We look for a crystal among 10 sulfur-doped crystals with a substitution energy of 1.799 eV, to within 0.200 eV. Each candidate is calculated separately, using r2SCAN in the unnamed code.

Earlier calculations give the change in volume per atom of each candidate, listed in the table below.

| candidate | crystal structure | defect | change in volume (%) |
|---|---|---|---|
| PbTe | rock salt | S-doped, cell of 32 atoms | -0.50 |
| In2SbAs | I-42d | S-doped, cell of 32 atoms | 0.42 |
| Sc2GaIn2N5 | R3m | S-doped, cell of 40 atoms | 2.81 |
| Sc3Ga2InN6 | P3m1 | S-doped, cell of 48 atoms | 2.42 |
| SiB3 | Imma | S-doped, cell of 32 atoms | 0.84 |
| BaCu4As2 | R-3m | S-doped, cell of 28 atoms | -0.65 |
| YSc5In2N8 | R3m | S-doped, cell of 48 atoms | 2.18 |
| LuVO4 | I4_1/amd | S-doped, cell of 36 atoms | 2.94 |
| LiNbO3 | R-3 | S-doped, cell of 40 atoms | 3.88 |
| CdGeP2 | I-42d | S-doped, cell of 32 atoms | 0.74 |

Earlier results for sulfur-doped crystals show that those with a larger change in volume per atom mostly have a higher substitution energy. This guides which candidate to try next.

The first candidate is S-doped SiB3, and its substitution energy comes out as -0.368 eV. The result is below the target. We move to a crystal with a larger change in volume per atom, S-doped Sc2GaIn2N5 at 2.81 %, and obtain 1.853 eV. This is the crystal the search was looking for.